Aim: find which of 10 crystals that contain zinc reaches an effective electron mass of 0.147 mₑ, give or take 0.006 mₑ. Method PBEsol+D3, program SIESTA, one crystal at a time. The geometries come from an earlier relaxation with r2SCAN.

The band gap of every candidate is known from earlier calculations. I list them here.

```
candidate    structure  band gap (eV)
Zn3CdHgSe5        Imm2          0.561
MgZnO2              Cm          1.905
MgZn3O4           Amm2          1.401
MgZnCd2O4         Amm2          0.589
MgZn3O4             Pm          1.252
Zn3Hg2SeS4         R3m          0.431
Zn2Ge2N3Cl3         R3          1.136
Zn5HgTe6            Cm          0.919
Zn2SeS            P3m1          1.686
Zn2SeS             R3m          1.579
```

I go by a trend from earlier results for crystals that contain zinc: the ones with a larger band gap mostly also have a larger effective electron mass.

Run 1 is Zn2Ge2N3Cl3, giving 0.211 mₑ.

Above target, so I go to MgZnCd2O4, with a smaller band gap of 0.589 eV, and get 0.148 mₑ.

It matches 0.147 mₑ within the tolerance, so this is the crystal I wanted.